SiPbC2 (P3m1): biaxial strain in the (0001) plane required for a given mean nearest-neighbour distance

For SiPbC2 (P3m1), the mean nearest-neighbour distance is to be brought to 1.950 Å, within 0.001 Å, by choice of biaxial strain in the (0001) plane. Each run is a calculation with PBEsol in GPAW. The set of settings for which results can be obtained is limited to -3, -2, -1 and 0 %.

The first run, at 0 %, gives 1.975 Å. The value so far is too high. Since stretching a crystal usually moves its atoms apart, the next run uses -1 %. It gives 1.967 Å. Fitting a straight line to the last two runs gives roughly -3.1 %. The closest setting is -3 %, where the value is 1.950 Å. The deviation from the target 1.950 Å is within the tolerance. The search ends here.